## Screening crystals that contain carbon for a target minimum direct gap

The search covers 8 crystals that contain carbon. The target is a minimum direct gap of 1.451 eV with a tolerance of 0.030 eV, and each candidate is calculated singly with PBE in Elk.

For each candidate the mean atomic mass is known in advance, as listed below.

| candidate | structure | mean atomic mass (u) |
|---|---|---|
| SiPbC2 | P6_3mc | 64.83 |
| SnC7 | P-43m | 25.35 |
| Sc2CS | P3m1 | 33.50 |
| ZrC | zinc blende | 51.62 |
| SnC | wurtzite | 65.36 |
| SiC | P3m1 | 20.05 |
| TiSiC2 | P6_3mc | 24.99 |
| HfSiC2 | P6_3mc | 57.65 |

Earlier results for crystals that contain carbon show that the mean atomic mass and the minimum direct gap mostly move in opposite directions. This trend guides the choice of candidates. First, ZrC is examined. Its minimum direct gap is 0.543 eV. The target lies above this value. The next crystal should have a lower mean atomic mass, and SnC7, at 25.35 u, is chosen. Its result is 1.444 eV. This crystal is therefore the one sought, and the search ends.